Which of 9 crystals of space group Ccce has a density of 4.1 g/cm³, within 0.2 g/cm³? The density is calculated for one candidate at a time with PBEsol in VASP. Known values of mean atomic mass for all candidates:

```
candidate  mean atomic mass (u)
Y2WO6                        51
NiSn4                       107
PtSn4                       134
AuSi4                        62
AgSn4                       117
PdSn4                       116
Al4Pt                        61
Al4Cu                        34
CuSi4                        35
```

Earlier results for crystals of space group Ccce show that those with a higher mean atomic mass mostly have a higher density. This guides the choice.

The first calculation, for Al4Cu, gives a density of 3.4 g/cm³. The last result is below the target, so Y2WO6 follows, whose mean atomic mass of 51 u is higher. It yields 6.7 g/cm³. A straight line through the last two results puts the target at a mean atomic mass of about 38 u. Of the remaining candidates, CuSi4 comes nearest (35 u) and gives 4.1 g/cm³. This meets the target: CuSi4 gives 4.1 g/cm³, found after three runs.